The aim of this part was to find the strain along [100] under uniaxial stress at which the transverse strain of NiPd3Si2Ge2 (Pm) reached −0.290 %, within 0.050 %. To answer this, calculations were run with PBE in VASP 6.6.1. Calculations could be done only for the settings -1.5, -0.75, +0.75 and +1.5 %, and no values between or beyond these were available.

A first run was made at −0.75 %. It gave 0.264 %. At this point the value was too high. From physics, a crystal that is stretched in one direction usually shrinks across it. Following this, +0.75 % was run next and gave −0.261 %. This was within the tolerance of the target, so the search ended.